Task: find the biaxial strain in the (0001) plane at which the birefringence of AlCuO2 (R-3m) reaches -0.3251, within 0.0020. Calculations use PBE in VASP 6.6.1. Results can be obtained only for -2.4, -1.2, 0, +1.2 and +2.4 %.

Run 1 at 0 % gives -0.3076. Above target. We try -2.4 % to learn which way to move. It gives -0.3249. The target was -0.3251. This result is within the tolerance, so the search stops.